# Candidates from crystals of space group I4/mmm for a given maximum zone-centre phonon frequency without LO shift

Question: which of 8 crystals of space group I4/mmm has a maximum zone-centre phonon frequency without LO shift of 878 cm⁻¹, within 20 cm⁻¹? The maximum zone-centre phonon frequency without LO shift is calculated for one candidate at a time, with PBE+D3(BJ) in Quantum ESPRESSO.

The table below gives the volume per atom of the candidates as found in earlier calculations.

```
candidate,volume per atom (Å³)
SnF4,13.856
PbF4,15.527
BaO2,16.792
Bi2SeO2,18.418
CaO2,12.152
Na2MgF4,12.739
CaSe2,25.131
SrO2,14.027
```

Among crystals of space group I4/mmm, a larger volume per atom mostly goes with a lower maximum zone-centre phonon frequency without LO shift, according to earlier results. The choice follows this.

1. First candidate: Na2MgF4, with a maximum zone-centre phonon frequency without LO shift of 580 cm⁻¹.
2. The result lies below the target. The next candidate therefore has a smaller volume per atom: CaO2, at 12.152 Å³, which gives 891 cm⁻¹.

Close enough to 878 cm⁻¹, so this crystal is the answer. Stopped after two runs.